The density of ErP (rock salt) is to reach 7.33 g/cm³, within 0.02 g/cm³, by choice of the biaxial strain in the (110) plane. Runs use PBEsol in VASP 6.6.1. The available settings are limited to 0, +1.2, +2.4 and +3.6 %.

The search starts at +1.2 %, with a result of 7.59 g/cm³. The current value is too high. It is known that stretching a crystal usually lowers its density. The next setting is therefore +2.4 %, giving 7.45 g/cm³. A linear estimate through the last two results gives about +3.4 %. Nearest available is +3.6 %: 7.33 g/cm³. That is close enough to the target, so the search stops here.